Calculations with HSE06@PBE in GPAW 26.7.0 were used to establish at which pressure the band gap of Mo4SeS7 (P3m1) comes to 0.98 eV, with a tolerance of 0.01 eV. The crystal structures used here had previously been relaxed with PBE+D3(BJ). Only the settings 0, 1, 2, 3 and 4 GPa can be used for the runs.

At 0 GPa, the first calculation yielded 1.10 eV.

The first run was made at the extreme end of the available settings, and its result was too high. Only settings on one side therefore remain, and 2 GPa was taken next. It gave 0.96 eV.

As the results at 0 GPa and 2 GPa fall on either side of the target, 1 GPa was calculated next and gave 1.02 eV.

No setting meets the target. The target of 0.98 eV lies between the results for the neighbouring settings 1 GPa and 2 GPa, but neither is within the tolerance. The closest result, 0.96 eV, was obtained with 2 GPa. Linear interpolation between the two results reaches the target at about 1.7 GPa.

All runs described above are listed in the following table in the order in which they were carried out.

| pressure (GPa) | band gap (eV) |
|---|---|
| 0 | 1.10 |
| 2 | 0.96 |
| 1 | 1.02 |